Finding the share of Al replaced by Ga that gives Al4SbAs3 (P-43m) a chosen Poisson's ratio

Which share of Al replaced by Ga gives Al4SbAs3 (P-43m) a Poisson's ratio of 0.2494? A deviation of up to 0.0010 is accepted. The Poisson's ratio is calculated with r2SCAN in VASP. The choice of setting is limited to 0, 25, 50, 75 and 100 %.

A first calculation at 75 % gives 0.2396. That is too low. One run does not show which way to go, so we try 50 %. This gives 0.2445. A straight line through the last two runs reaches the target near 25 %. The nearest available setting is 25 %, which gives 0.2493. Close enough to the target of 0.2494. The search ends after three runs.